This example asks at which biaxial strain in the (001) plane the density of TiMoN (I4_1md) equals 7.20 g/cm³, to within 0.01 g/cm³. We answer it by calculations in SevenNet with SevenNet-l3i5. Calculations are available only at the following settings: -1.6, -0.8, 0, +0.8 and +1.6 %.

Our starting point is 0 %, which gives 7.14 g/cm³. The value so far is too low. Since stretching a crystal usually lowers its density, the next setting should lie on the side this indicates, so we try -0.8 %. It gives 7.20 g/cm³. With this, the target of 7.20 g/cm³ is met within the tolerance, and the search is complete.